## Lattice parameter c of Cd2SeS (P3m1) as a function of pressure

We asked at which pressure the lattice parameter c of Cd2SeS (P3m1) reaches 6.8921 Å, to within 0.0040 Å, and answered this with PBE+D4 calculations in CP2K. Only the settings 0, 0.5, 1, 1.5 and 2 GPa are accessible in these calculations.

The first run, at 0 GPa, gives 6.9315 Å.
At this point the value is too high. It is known that pressure usually shortens the lattice parameters. Following this, we chose 1 GPa, which gives 6.8945 Å.
This is within the tolerance of the target, and the search ends here.